At which strain along [11-20] under uniaxial stress does the band gap of YHSe (P-6m2) come to 1.52 eV, within 0.01 eV? The question was answered with optB86b-vdW calculations carried out in VASP 6.6.1. Runs are available at 0, +0.8, +1.6 and +2.4 % and at no other settings, which means the setting in question can only be one of these.

The first run, at 0 %, gives 1.57 eV. The first run sat at one end of the available settings, and its value came out too high. That left settings on one side only, so the search moved to +0.8 %, which gave 1.53 eV. The result is within the tolerance of the target, which concludes the search.